## Searching among crystals that contain selenium for a target elastic constant C11

The question is which of 9 crystals that contain selenium reaches an elastic constant C11 of 90.70 GPa, to within 2.00 GPa. Each candidate is calculated in turn using PET-OMat-S+D3(BJ) in UPET 0.3.1.

The table below lists the volume per atom of every candidate, taken from earlier calculations.

```json
[
  {"candidate": "Mg2SeS", "structure": "P-4m2", "volume per atom (Å³)": 23.99},
  {"candidate": "MgZn2CdSe2S2", "structure": "P3m1", "volume per atom (Å³)": 23.21},
  {"candidate": "Zr2SeS3", "structure": "P3m1", "volume per atom (Å³)": 22.49},
  {"candidate": "Sc2SeS2", "structure": "P-3m1", "volume per atom (Å³)": 26.89},
  {"candidate": "Cd2SeS", "structure": "I-42d", "volume per atom (Å³)": 26.88},
  {"candidate": "GaInSe2", "structure": "R3m", "volume per atom (Å³)": 26.87},
  {"candidate": "ZrHf2Se5S", "structure": "P3m1", "volume per atom (Å³)": 23.87},
  {"candidate": "In2SeS", "structure": "P-3m1", "volume per atom (Å³)": 27.87},
  {"candidate": "ZnCd3SeS3", "structure": "R3m", "volume per atom (Å³)": 24.46}
]
```

For crystals that contain selenium, earlier results show that a larger volume per atom mostly goes with a lower elastic constant C11, and the choice of candidates followed this trend.

Starting with ZrHf2Se5S, the calculated elastic constant C11 is 121.49 GPa. Since the value is too high, the next candidate is GaInSe2, with a larger volume per atom of 26.87 Å³. Its result is 74.04 GPa. Too low, so a crystal with a smaller volume per atom is tried: ZnCd3SeS3, at 24.46 Å³, which gives 90.10 GPa. This is within the tolerance, and the search ended after three runs with this crystal.